This search covers 17 crystals that contain lanthanum. The aim is a band gap of 3.004 eV, with a tolerance of 0.100 eV, and the band gap is computed with LDA in GPAW 26.7.0 for one candidate at a time. The crystal structures were relaxed beforehand with PBE, a different method from the one used for these values. The mean atomic mass is already known for each candidate and is listed in the table below.

| candidate | structure | mean atomic mass (u) |
|---|---|---|
| LaH2Cl | P6/mmm | 44 |
| LaLuMgO4 | I4mm | 57 |
| K2LaLuS4 | C2/m | 65 |
| KLaTaInO6 | P4mm | 57 |
| LaAlBi2O6 | R3 | 68 |
| LaAlNiSb | Pmn2_1 | 87 |
| LaLuTl2S4 | C2/m | 106 |
| KLaZr2O6 | Imm2 | 46 |
| LaGa2BiO6 | P-3m1 | 58 |
| LaScO3 | P3m1 | 46 |
| LaTaO4 | P-4m2 | 64 |
| LaYAl2O6 | P4/mmm | 38 |
| LaLu3S4 | Pm-3m | 99 |
| LaRuBi2O6 | R3 | 75 |
| LaTiSO2 | P4/mmm | 50 |
| LaInPtSi2 | Pmm2 | 101 |
| LaFe2Si2 | I4/mmm | 61 |

Among crystals that contain lanthanum, a higher mean atomic mass has mostly gone together with a smaller band gap in earlier results. That trend helps decide which candidate to try next.

For the first candidate, LaFe2Si2, the result is 0.000 eV. Since the value is too low, we picked LaYAl2O6, which has a lower mean atomic mass of 38 u. The result is 3.055 eV. With this value inside the tolerance, the search is complete and this crystal is the answer.